Selection of a crystal by electron affinity from films that contain sulfur

Which of 13 films that contain sulfur has an electron affinity of 4.23 eV within 0.10 eV is determined by r2SCAN calculations in GPAW 26.7.0, one candidate at a time. The underlying structures come from a prior relaxation with PBE.

Earlier calculations give the band gap of each candidate, listed below.

```
candidate      crystal structure                     film  band gap (eV)
HgS(10-10)              wurtzite                    3.7 Å          1.183
Rb2S(111)                      –   9 Å, Rb at the surface          2.165
CsGaS2(001)                 C2/c                   16.6 Å          3.102
MgS(001)                       –  10 Å, Mg at the surface          3.594
ZnS(10-10)              wurtzite                   10.0 Å          2.726
AgGaS2(110)                I-42d                   10.2 Å          1.941
LiGaS2(11-20)                R3m                    9.0 Å          2.236
ScCuS2(11-20)               P3m1                    5.6 Å          1.181
Pb6SeS5(100)                C2/m                   19.2 Å          0.405
RbKS(111)                      –    9 Å, K at the surface          2.334
BeS(110)             zinc blende                   15.5 Å          3.275
CuInS2(110)                I-42d                    9.9 Å          0.791
MgCdS2(001)                    –  10 Å, Cd at the surface          0.751
```

Earlier results for films that contain sulfur show that those with a larger band gap mostly have a smaller electron affinity, which guides the choice.

The first candidate is LiGaS2(11-20), with an electron affinity of 3.99 eV. The value is below the target. A candidate with a smaller band gap, AgGaS2(110) at 1.941 eV, gives 4.25 eV. The target of 4.23 eV is met by AgGaS2(110), at 4.25 eV, after two runs.